Target: an in-plane stress of -1.48 GPa for AlGa2InSe4 (P3m1), within 0.20 GPa. Setting varied: biaxial strain in the (0001) plane. Each run is calculated with PBE+D3(BJ) in VASP. The set of permitted settings is limited to -2, -1, +1 and +2 %.

The initial run is made at -1 % and gives -1.05 GPa.

The result is too high, and because more stretching needs more tensile stress, the search moves to -2 %. This run gives -2.19 GPa.

Between -2 % and -1 % the result passes the target of -1.48 GPa, but both values stay outside the tolerance and no further setting is available. The best result is -1.05 GPa, at -1 %. A straight line through the two results reaches the target at about -1.4 %.